The question is at which share of Ni replaced by Ag the net spin moment per atom of FeNiPt2 (P4/mmm) reaches 1.00 μB, within 0.01 μB. We answer it with PBE calculations in GPAW 26.7.0. Only the settings 0, 33.3, 66.7 and 100 % can be used here, so any value in between has to be judged from these runs.

We start at 33.3 %. This gives 1.13 μB. The value is above the target. With only one point we cannot tell the direction, so we try 66.7 %, which gives 1.06 μB. Drawing a straight line through the last two results, the target falls at about 95 %. The nearest setting we can use is 100 %. It gives 1.00 μB. This falls inside the tolerance, so no further runs are needed. In total the search took three runs.